**Choosing the strain along [100] under uniaxial stress that gives Zn4B3SbO10 (Cm) a target volume per atom**

Problem: at which strain along [100] under uniaxial stress does the volume per atom of Zn4B3SbO10 (Cm) reach 12.055 Å³, within 0.007 Å³? We answer this with PBE calculations in VASP 6.6.1. Calculations are available only at the following settings: 0, +1, +2 and +3 %.

To start, we try 0 %, which gives 11.971 Å³. Recall that stretching a crystal usually gives it more volume. The value so far being too low, the next run takes +1 %, and the result is 12.015 Å³. A straight line through the last two runs reaches the target at about +1.9 %. The nearest available setting is +2 %, which gives 12.059 Å³. Since this result is within the tolerance of the target, no further run is needed.